The target is a volume per atom of 14.856 Å³, within 0.500 Å³, among 8 crystals of space group P3m1. The volume per atom is obtained for one candidate at a time from MACE-MPA-0 calculations in MACE.

The known mean atomic masses of the candidates are listed in the table below.

| candidate | mean atomic mass (u) |
|---|---|
| Zn6TeSe2S3 | 64.5 |
| TiTa2Co8W | 88.8 |
| ScInB4N6 | 23.9 |
| NbSi4C5 | 26.5 |
| Ru2Mo2CN3 | 56.0 |
| SrGaGeH | 57.7 |
| ZrHfN2 | 74.4 |
| YGaSb2 | 100.5 |

In earlier results for crystals of space group P3m1, the mean atomic mass and the volume per atom mostly rise together: a higher mean atomic mass goes with a larger volume per atom. This is used to select candidates.

The search begins with Ru2Mo2CN3, which gives 10.029 Å³.

The result lies below the target. Moving to a higher mean atomic mass, the next candidate is ZrHfN2, at 74.4 u, and it gives 11.963 Å³.

With the value too low, TiTa2Co8W is chosen next for its higher mean atomic mass of 88.8 u. Its result is 12.504 Å³.

This is too low, so a crystal with a higher mean atomic mass is taken next: YGaSb2, whose mean atomic mass is 100.5 u. It gives 35.437 Å³.

After four runs, no crystal satisfying the criterion has been found. The results obtained and the rule that directed the search indicate a mean atomic mass in the range from 88.8 u to 100.5 u for the wanted crystal. No candidate that has not yet been tried lies in this range. The nearest value recorded is 12.504 Å³, for TiTa2Co8W.